Which of 12 crystals that contain cadmium has an effective electron mass of 0.46 mₑ, within 0.02 mₑ? The effective electron mass is calculated for one candidate at a time, with revTPSS in VASP. Structures come from an earlier relaxation with PBE. Earlier calculations give the band gap for every candidate. These values are listed here.

```
candidate     structure  band gap (eV)
ZnCdTe2             R3m            0.8
Li4Cd2SiGeO8         C2            2.7
Li2CdSiO4        C222_1            2.9
Mn2CdO4            Fddd            1.0
Li2CdGeO4        C222_1            2.5
Cd6HgTe7            R3m            0.4
Al2Cd3SnO8           Cm            0.7
AlGaCd3SnO8          Cm            0.6
CdSn2O5            Cmcm            0.4
Cd3TeSeS           Imm2            0.6
Ga2Cd3SnO8           Cm            0.4
Ga2CdSe4            I-4            1.5
```

Earlier results for crystals that contain cadmium show a trend. Those with a larger band gap mostly have a larger effective electron mass. This guides the choice of the next candidate. First: Li2CdGeO4. Result: 0.39 mₑ. That is too low. Next comes a crystal with a larger band gap: Li4Cd2SiGeO8, at 2.7 eV. It gives 0.43 mₑ. The two latest results on a straight line point to a band gap near 2.9 eV. Of the remaining crystals, Li2CdSiO4 is closest, with 2.9 eV. It gives 0.46 mₑ. This is the crystal the search was for. The search ends.